Finding the biaxial strain in the (10-10) plane at which Ti2GaCuO6 (R3) reaches a wanted volume per atom

I want the biaxial strain in the (10-10) plane at which Ti2GaCuO6 (R3) has a volume per atom of 9.94 Å³, to within 0.02 Å³. To find it, I run PBEsol calculations in VASP. The settings available to me are -3.6, -2.4, -1.2 and 0 %, and nothing in between.

At -2.4 % I obtain 9.81 Å³.

With the value too low, I use the fact that stretching a crystal usually gives it more volume and pick 0 % next. This gives 10.06 Å³.

A straight line through the last two runs reaches the target at about -1.2 %. The nearest available setting is -1.2 %, which gives 9.94 Å³.

The result lies within the tolerance, and I end the search.

I collect all of these runs in the following table, in the order in which I made them.

```
strain (%)  volume per atom (Å³)
-2.4                        9.81
0                          10.06
-1.2                        9.94
```